### Crystals of three elements: selection of a crystal with a given minimum direct gap

This search concerns 15 crystals of three elements, of which one with a minimum direct gap within 0.2 eV of 4.0 eV is to be found. Each candidate is evaluated separately in the unnamed plane-wave code with PBEsol. For each candidate, the volume per atom has been obtained in earlier calculations. These values are listed here.

\begin{tabular}{lrr}
\hline
candidate & structure & volume per atom (Å³) \\
\hline
Li9BiSb2 & Immm & 17.499 \\
SrCaF4 & P4/mmm & 14.582 \\
ScPO4 & I4\_1/amd & 10.439 \\
Y3NbO7 & Cmcm & 12.804 \\
LiIO3 & P6\_3 & 12.904 \\
MgCdO2 & P4/nmm & 11.380 \\
Li2PbF6 & P321 & 12.078 \\
ScAlO3 & R-3c & 9.403 \\
MgZnS2 & R3m & 20.820 \\
ScIn3C3 & P6\_3/mmc & 15.156 \\
SiPbO4 & F-43m & 24.216 \\
Bi2SeO2 & I4/mmm & 18.224 \\
KTaO3 & cubic perovskite & 12.659 \\
SrTiO3 & cubic perovskite & 11.783 \\
LuPO4 & I4\_1/amd & 11.421 \\
\hline
\end{tabular}

In earlier results for crystals of three elements, the volume per atom and the minimum direct gap mostly move in opposite directions: a larger volume per atom goes with a smaller minimum direct gap. This trend is used in selecting the next candidate.

MgCdO2 was calculated first and yielded 1.6 eV. To bring the value up, the next pick had a smaller volume per atom. It was ScAlO3, whose volume per atom was 9.403 Å³, and the result was 4.0 eV. This crystal reproduces 4.0 eV within the tolerance and is therefore the one that was looked for.